Task: find the pressure that brings the band gap of Zr2TiGeO8 (Cm) to 3.422 eV. The result may deviate by 0.010 eV. We compute with LDA in GPAW 26.7.0. The structures used here come from a relaxation with r2SCAN. The available settings are 0, 5, 10, 15 and 20 GPa. No others can be used.

The search begins at 0 GPa. This gives 3.121 eV. An extreme setting was tried first. The value there is too low. Only one direction is left open. Setting 5 GPa is run next. It yields 3.196 eV. Draw a straight line through the last two points. It meets the target near 20.1 GPa. At 20 GPa, the closest setting, we get 3.443 eV. The runs at 5 GPa and 20 GPa lie on either side of the target. A run at 15 GPa, between them, follows. It returns 3.392 eV. The target 3.422 eV lies between the results for 15 GPa and 20 GPa. No setting exists between these two. Neither result is within the tolerance. The best available is 20 GPa, giving 3.443 eV. A line through both results meets the target at roughly 17.9 GPa.